Screening crystals that contain aluminium for a specified effective electron mass

Which of 9 crystals that contain aluminium has an effective electron mass of 0.263 mₑ, within 0.020 mₑ? The effective electron mass is calculated for one candidate at a time with PBE in ABINIT 10.8.3.

The minimum direct gap of each candidate is known from previous calculations:

\begin{tabular}{lrr}
\hline
candidate & structure & minimum direct gap (eV) \\
\hline
Al3Ga2As5 & R3m & 0.853 \\
AlBi3O6 & R3 & 2.539 \\
Al5GaP6 & P3m1 & 2.102 \\
Al3InN4 & P3m1 & 1.397 \\
Al3SbAs2 & P3m1 & 0.576 \\
AlGaInN3 & Cm & 1.272 \\
Sc2AlGaO6 & Cm & 2.800 \\
Sc3AlGa2N6 & P3m1 & 2.573 \\
AlGaInP3 & Imm2 & 1.342 \\
\hline
\end{tabular}

The choice follows a trend seen in earlier results for crystals that contain aluminium: where the minimum direct gap is larger, the effective electron mass is mostly larger.

For Al5GaP6, the first candidate, the effective electron mass comes out as 0.343 mₑ. Too high. The next choice is Al3InN4, whose minimum direct gap is smaller at 1.397 eV. It yields 0.253 mₑ. It matches the target of 0.263 mₑ. Search complete after two runs.